Screening crystals of space group P-1 for a target band gap

The aim is to find which of 16 crystals of space group P-1 has a band gap of 2.0 eV, within 0.1 eV. The band gap is calculated with rVV10 in VASP, one candidate at a time.

The mean atomic mass of each candidate is already known:

\begin{tabular}{lr}
\hline
candidate & mean atomic mass (u) \\
\hline
H2C7O6 & 12.1 \\
Te4H6C13 & 29.2 \\
HgH14C14N2Cl2O & 14.6 \\
TiVMo2S8 & 45.6 \\
As2H2C9S2Cl2 & 23.2 \\
ZnH14C14N2Cl2O & 10.7 \\
ZrHfTi2S8 & 51.8 \\
H16C11O2 & 6.2 \\
PbH22C16Br6N2F2 & 19.7 \\
H2Se6C7 & 37.3 \\
H6Se4C13 & 20.8 \\
Al2Si4O11 & 20.1 \\
Se3C4N5 & 29.6 \\
H2C10SO2F4 & 13.8 \\
H9C11O & 7.5 \\
Te3C4N5 & 41.7 \\
\hline
\end{tabular}

In crystals of space group P-1, earlier results link a higher mean atomic mass mostly to a smaller band gap. This trend guides which candidate comes next.

The band gap of TiVMo2S8, the first candidate, comes out as 0.0 eV. To raise the result, H6Se4C13 is chosen for its lower mean atomic mass of 20.8 u. It gives 1.5 eV. A straight line through the last two results puts the target at a mean atomic mass of about 12.5 u. Of those left, H2C7O6 comes nearest (12.1 u) and gives 1.8 eV. A straight line through the last two points meets the target at a mean atomic mass of about 6.3 u, so H16C11O2 (6.2 u) is next. It gives 2.7 eV. Linear estimation from the last two results suggests a mean atomic mass near 10.8 u. Among the remaining crystals, ZnH14C14N2Cl2O with 10.7 u is closest and gives 1.8 eV. By a straight line through the two latest results, the target lies near a mean atomic mass of 9.7 u. H9C11O, at 7.5 u, is nearest and gives 2.0 eV. This is within tolerance of the target, 2.0 eV, so this crystal is the one sought. The search took six runs.